The task is to find the biaxial strain in the (111) plane that brings the strain normal to the plane of Fe7Ni (Im-3m) to 0.8 % within 0.1 %. I use CHGNet 0.3.0 in the chgnet package for each run. I can only carry out calculations at -1.6, -0.8, +0.8 and +1.6 % and at no other setting.

At +0.8 % I obtain -0.3 %. -1.6 % is the next setting I try, because the value is too low and a crystal that is stretched in a plane usually gets thinner across it. It yields 0.8 %. With this I have met the target of 0.8 % after two runs.